Adjusting the biaxial strain in its plane to obtain a given minimum direct gap in ZrSnN2Cl2 (single layer)

I looked for the biaxial strain in its plane at which the minimum direct gap of ZrSnN2Cl2 (single layer) reaches 2.939 eV, within 0.009 eV, by calculating it with HSE06@PBE in GPAW 26.7.0. Before these calculations, I relaxed all structures with PBEsol. Only -2, -1, 0, +1 and +2 % can be used as settings.

Starting at 0 %, I obtain 2.868 eV. Because the result is too low and a single point gives no direction, the next run was at -2 %. It yields 2.965 eV. A straight line through the last two runs reaches the target at about -1.5 %. The nearest available setting is -1 %, which gives 2.918 eV. No available setting meets the tolerance. The target of 2.939 eV lies between the results for -2 % and -1 %, which are neighbouring settings, but neither is close enough. The closer of the two is -1 %, with 2.918 eV. A straight line between the two results reaches the target at about -1.4 %.